**Finding a prescribed extinction coefficient at 193 nm within crystals of two elements**

Among 13 crystals of two elements, we seek one with an extinction coefficient at 193 nm of 1.54 (within 0.09). Candidates are calculated singly, with HSE06 in VASP, until one meets this.

For each candidate, the minimum direct gap is already known from previous calculations. These values are collected below.

| candidate | minimum direct gap (eV) |
|---|---|
| FeSi (P2_13) | 1.525 |
| MgSe (zinc blende) | 3.638 |
| Mg2C3 (Pnnm) | 3.546 |
| MgO (rock salt) | 6.564 |
| TeO2 (P4_12_12) | 4.212 |
| SiC (zinc blende) | 5.768 |
| MgSe (rock salt) | 3.602 |
| In2S3 (Cc) | 2.726 |
| PbTe (NiAs type) | 0.501 |
| BeS (P4_2/mnm) | 4.944 |
| BeO (P4_2/mnm) | 9.245 |
| SiC (P3m1) | 3.899 |
| BAs (zinc blende) | 4.145 |

Since earlier results for crystals of two elements show the extinction coefficient at 193 nm mostly to be lower when the minimum direct gap is larger, the candidates are chosen with this in mind.

The search begins with FeSi, for which the calculation gives 2.11.

The result is above the target. We therefore move to a larger minimum direct gap and take In2S3 (2.726 eV), which gives 1.54.

This crystal is therefore the one we were looking for, and no further candidates need checking.